This search concerns Fe3Ni5 (Pmm2): which biaxial strain in the (001) plane gives an in-plane stress of -2.93 GPa, within 0.40 GPa? Each run is a PET-OMat-S calculation in UPET. We can only run the calculations at -1, -0.5, +0.5 and +1 %.

The first run, at +1 %, gives 3.30 GPa.

The current value is too high. From physics, more stretching needs more tensile stress. That points us to +0.5 %, and the run gives 1.69 GPa.

Following a straight line through the two latest results, the target should lie near -0.93 %. The run at -1 %, the nearest setting, gives -3.58 GPa.

The results at -1 % and +0.5 % enclose the target. Next comes -0.5 %, between them, which gives -1.76 GPa.

No setting meets the tolerance. The target -2.93 GPa falls between -1 % and -0.5 %, two neighbouring settings, and the closer of the two is -1 % at -3.58 GPa. Interpolating linearly between them gives about -0.82 %.